Finding the strain along [111] under uniaxial stress that gives MnSi (P2_13) a wanted uniaxial stress

At which strain along [111] under uniaxial stress does the uniaxial stress of MnSi (P2_13) reach −2.969 GPa, within 0.600 GPa? We answer this with LDA calculations in VASP 6.6.1. Only the settings -1.6, -0.8, +0.8 and +1.6 % are available for runs.

The search begins at −1.6 %, which gives −6.412 GPa. The current value is too low. Since more stretching needs more tensile stress, we choose −0.8 %, and the result is −3.150 GPa. That is close enough to −2.969 GPa, so we stop.